## Finding the share of Si replaced by Ge that gives NiSi2 (fluorite) a chosen volume per atom

At which share of Si replaced by Ge does the volume per atom of NiSi2 (fluorite) come to 13.14 Å³, within 0.10 Å³? Calculations with PBEsol in VASP give the answer. Calculations are available only at the following settings: 0, 37.5, 50, 75 and 100 %.

The first run, at 37.5 %, gives 13.89 Å³. That is too high, and one run alone does not show which way to go, so a second run is made at 0 %. It gives 13.09 Å³.

With this result the target of 13.14 Å³ is met, and the search ends. Between the runs, the value should pass exactly 13.14 Å³ at about 2.3 %, judging by interpolation.